We searched 16 crystals of space group C2/m for a volume per atom of 35.388 Å³ within 0.600 Å³, calculating one candidate at a time with MACE-MPA-0+D3(BJ) in MACE.

The mean atomic mass is already known for all candidates:

| candidate | mean atomic mass (u) |
|---|---|
| CaMg2I6 | 94.5 |
| NaSc2AgO4 | 35.6 |
| ScIn3Cu4O8 | 48.2 |
| Sc4AlGaN6 | 30.0 |
| TaNO | 70.3 |
| ZrHf2Se2S4 | 81.6 |
| HfSn3S8 | 65.9 |
| CuAsBr4 | 76.3 |
| BaMoP2O8 | 35.3 |
| PtSnS4 | 73.7 |
| ScCuBr4 | 71.4 |
| Na2ZnSnO4 | 36.8 |
| Ga2Se2S3 | 56.2 |
| Sc2AlGa2N5 | 32.6 |
| AlIn2Cu3O6 | 45.3 |
| Ca6Si2SO | 34.5 |

Earlier results for crystals of space group C2/m show that those with a higher mean atomic mass mostly have a larger volume per atom, which guides the choice.

The first candidate is ScIn3Cu4O8, with a volume per atom of 13.724 Å³. Too low. Next is CaMg2I6, with the higher mean atomic mass of 94.5 u, giving 35.803 Å³. The target, 35.388 Å³, is met within tolerance, so the search ends with this crystal after two runs.